Our goal here: a mean nearest-neighbour distance of 3.031 Å for YBiTe2 (P3m1), within 0.002 Å, by choosing the right shear strain between [1-100] and [0001]. All runs are done with PBE+D3(BJ) in VASP. Runs can only be done at the following settings: 0, +1.8, +3.6 and +5.4 %.

Our starting point is 0 %, with a result of 3.053 Å. The first run used the setting at one end of the range, and its result was already too high. That leaves only the settings on one side, so the next run uses +1.8 %, which gives 3.043 Å.

From the last two runs, a linear estimate puts the target at roughly +4.0 %. We run at +3.6 %, as close as we can get, and obtain 3.032 Å. That is close enough to 3.031 Å, and the search ends after three runs.

For reference, here are all of the runs in the order they were carried out.

\begin{tabular}{lr}
\hline
strain (\%) & mean nearest-neighbour distance (Å) \\
\hline
0 & 3.053 \\
1.8 & 3.043 \\
3.6 & 3.032 \\
\hline
\end{tabular}